Target: a density of 7.79 g/cm³ for TiNb4CN4 (C2/m), within 0.01 g/cm³. Variable: strain along [100] under uniaxial stress. Method: LDA in SIESTA 5.4.2. Runs can be made only at 0, +1, +2 and +3 %. Settings in between cannot be run.

Start at +1 %. Result: 7.85 g/cm³. Because stretching a crystal usually lowers its density and the current value is too high, the next setting to try is +2 %. This yields 7.82 g/cm³. A straight line through the last two runs reaches the target at about +3.0 %. The nearest available setting is +3 %. It gives 7.79 g/cm³. This lies within the tolerance. The search ends.